Among 13 crystals that contain antimony, we look for one whose density comes to 6.0 g/cm³ within 0.2 g/cm³, calculating the density with PBEsol in VASP for one candidate after another.

For guidance we have the mean atomic mass of each candidate, which is known in advance and given in the following table.

| candidate | structure | mean atomic mass (u) |
|---|---|---|
| Ca3Ag2AuSb2P | Pm | 89.7 |
| BaSiSb2 | P3m1 | 102.2 |
| Ga3In3Sb3AsP2 | Pm | 88.0 |
| ScGeSbTe4 | I-4m2 | 107.1 |
| Cu3Au3Sn5Sb | P3m1 | 124.7 |
| LiSbSe2 | I4_1/amd | 71.7 |
| Li2SbAsO6 | R3 | 30.7 |
| Sc2SbP | P4/mmm | 60.7 |
| Ca2AgSb | Heusler | 77.4 |
| LaAuSb2 | P4/nmm | 144.8 |
| Ga2In2SbP3 | Pmm2 | 73.0 |
| SnSbPS6 | R3 | 51.5 |
| In2BSbAs2 | Imm2 | 85.3 |

In earlier results for crystals that contain antimony, the mean atomic mass and the density have mostly risen together, so that a higher mean atomic mass points to a higher density. This serves as a guide for the search.

Taking Cu3Au3Sn5Sb as the first candidate, we obtain a density of 10.1 g/cm³. To bring the result down, a crystal with a lower mean atomic mass is chosen, namely Sc2SbP at 60.7 u, and it yields 4.7 g/cm³. Taking the last two results as lying on a straight line, one expects the target near a mean atomic mass of 76.1 u. We therefore calculate Ca2AgSb, whose mean atomic mass of 77.4 u is the closest left, and obtain 5.0 g/cm³. To raise the result, a crystal with a higher mean atomic mass is chosen, namely Ca3Ag2AuSb2P at 89.7 u, and it yields 6.7 g/cm³. Joining the last two results by a straight line suggests a mean atomic mass of about 84.6 u for the target. Among the crystals not yet calculated, In2BSbAs2, with 85.3 u, lies nearest, and its result is 5.8 g/cm³. With this value inside the tolerance, the crystal in question has been found.